## Identifying a crystal with a required formation energy among crystals that contain molybdenum

Which of 12 crystals that contain molybdenum has a formation energy of -1.10 eV/atom within 0.09 eV/atom? To answer this, candidates were calculated one after another using PBE as implemented in CP2K. Known values of mean atomic mass for the candidates are collected in the table below.

```
candidate  structure  mean atomic mass (u)
NbMo2Se4        C2/m                 85.81
NbWMo2       Heusler                117.16
W3MoSi8         Immm                 72.68
HfNb2MoN4         Cm                 64.53
Nb3Co12Mo     P4/mmm                 67.62
TiV2MoSi8       Pmm2                 39.20
Sr3Mo2O7      I4/mmm                 47.23
Sr2MgMoO6       I4/m                 39.15
ZrVMo2          P2/m                 83.52
W4MoN5            Cm                 90.13
MoSeO6          Cmmm                 33.86
NbAl10Mo        P312                 38.22
```

Among crystals that contain molybdenum, a higher mean atomic mass has in earlier results mostly gone with a higher formation energy. The selection of candidates was guided accordingly.

For NbWMo2, taken first, the result is -0.10 eV/atom. Being above the target, this result points to a lower mean atomic mass. W4MoN5, with 90.13 u, was therefore calculated next and gives -0.20 eV/atom. This is too high, so a crystal with a lower mean atomic mass was chosen next: HfNb2MoN4, with a mean atomic mass of 64.53 u. It gives -1.12 eV/atom. Its value matches the target of -1.10 eV/atom within the tolerance, so this is the crystal being looked for.